Among 13 films that contain tin, one with a band gap of 0.88 eV within 0.09 eV is sought. Candidates are calculated one after the other with r2SCAN using the unnamed code.

Previous calculations have established the mean nearest-neighbour distance of each candidate. The table below presents these values.

```
candidate,crystal structure,film,mean nearest-neighbour distance (Å)
ThPdSn(110),half-Heusler,14.2 Å,2.85
CdSnO3(11-20),R3c,8.3 Å,2.05
Sn4S5(001),I4/m,5.5 Å,2.58
Ag2SnSeS2(100),Cmc2_1,18.3 Å,2.45
CoCuSn4(101),P4/mmm,10.8 Å,2.65
In8Cu3Ag3Sn4(100),–,"10 Å, Sn at the surface",2.74
AuPdSn8(010),–,"12 Å, Sn at the surface",2.80
Sr2TiSnO6(100),I4/m,11.3 Å,2.05
GeSn4Te4Se(11-20),R3m,6.5 Å,2.77
GeSn4Te5(110),I4,13.9 Å,2.92
LaGeSn(100),I-4m2,4.3 Å,2.83
Ge2SnO6(001),C2/c,7.9 Å,1.80
SnO2(100),rutile,7.2 Å,2.02
```

The choice of candidates draws on earlier results for films that contain tin, which indicate that a larger mean nearest-neighbour distance mostly goes together with a smaller band gap.

Starting with SnO2(100), the calculated band gap is 2.17 eV.

Since the result exceeds the target, the next candidate is chosen with a larger mean nearest-neighbour distance. This is Sn4S5(001), with a mean nearest-neighbour distance of 2.58 Å, and its calculation yields 0.00 eV.

The straight line defined by the last two results reaches the target at a mean nearest-neighbour distance of approximately 2.35 Å. The next calculation is therefore made for Ag2SnSeS2(100), whose mean nearest-neighbour distance of 2.45 Å is closest, and gives 0.90 eV.

The deviation from the target lies within the tolerance. This crystal is accordingly the one sought, found after three runs.